Finding the biaxial strain in the (111) plane at which Mg4SiPbO8 (F-43m) reaches a wanted mean nearest-neighbour distance

For Mg4SiPbO8 (F-43m), we ask which biaxial strain in the (111) plane gives a mean nearest-neighbour distance of 1.9277 Å, with a tolerance of 0.0007 Å, and answer it with MACE-MPA-0 runs in MACE. Runs can be performed at 0, +1, +2 and +3 %, but not at any intermediate setting.

Starting at 0 %, we obtain 1.9125 Å. The value we have is too low, and stretching a crystal usually moves its atoms apart. This places the next run at +2 %, which returns 1.9225 Å. Drawing a straight line through the latest two points puts the target near +3.0 %. At +3 %, the closest setting, the result is 1.9273 Å. This is within the tolerance, so the search ends here after three runs.